### Finding the biaxial strain in the (0001) plane at which InSe (R3m) reached a chosen volume per atom

The aim of this part was to find the biaxial strain in the (0001) plane at which the volume per atom of InSe (R3m) reached 29.48 Å³, within 0.03 Å³. To answer this, calculations were run with PBE+D3(BJ) in VASP. We were able to run the calculations at -0.5, 0, +0.5 and +1 % and at no other settings.

I started at 0 %, which gave 29.33 Å³. At this point the value was too low. From physics, stretching a crystal usually gives it more volume. Following this, +1 % was run next and gave 29.67 Å³.

A linear estimate from the last two runs put the target at about +0.44 %. The closest setting available was +0.5 %, and the run there gave 29.50 Å³. Since this lay within the tolerance, no further runs were needed, and three runs had been made in total.